**A screen of crystals with the Heusler structure for a given density**

We search among 11 crystals with the Heusler structure for one with a density of 7.577 g/cm³. A difference of 0.200 g/cm³ is allowed. Each candidate is calculated in turn with PET-OMat-S in UPET.

The known values of the mean atomic mass are these:

```json
[
  {"candidate": "MgNi2Sb", "mean atomic mass (u)": 66},
  {"candidate": "NdSmZn2", "mean atomic mass (u)": 106},
  {"candidate": "InAuPd2", "mean atomic mass (u)": 131},
  {"candidate": "ZrRh2Sn", "mean atomic mass (u)": 104},
  {"candidate": "ScGaPt2", "mean atomic mass (u)": 126},
  {"candidate": "FeCo2Si", "mean atomic mass (u)": 50},
  {"candidate": "VRh2Sn", "mean atomic mass (u)": 94},
  {"candidate": "Ti2FeCo", "mean atomic mass (u)": 53},
  {"candidate": "MnRh2Si", "mean atomic mass (u)": 72},
  {"candidate": "Li2MgTl", "mean atomic mass (u)": 61},
  {"candidate": "VPd2Pb", "mean atomic mass (u)": 118}
]
```

The mean atomic mass helps us here. In earlier results for crystals with the Heusler structure, crystals with a higher mean atomic mass mostly also had a higher density.

First we calculate MnRh2Si. Its density is 8.989 g/cm³. This is too high. So we pick a crystal with a lower mean atomic mass: Ti2FeCo, with 53 u. It gives 6.696 g/cm³. The straight line through the last two results reaches the target at a mean atomic mass of about 60 u, and Li2MgTl (61 u) is closest among those left. It gives 5.246 g/cm³. The result for Li2MgTl moved away from the target, against the rule of thumb. So the mean atomic mass is not all that counts. We continue the search. We are below the target, so we go to MgNi2Sb, whose mean atomic mass is higher at 66 u. This gives 7.442 g/cm³. This is the crystal we want. It took four runs to find it.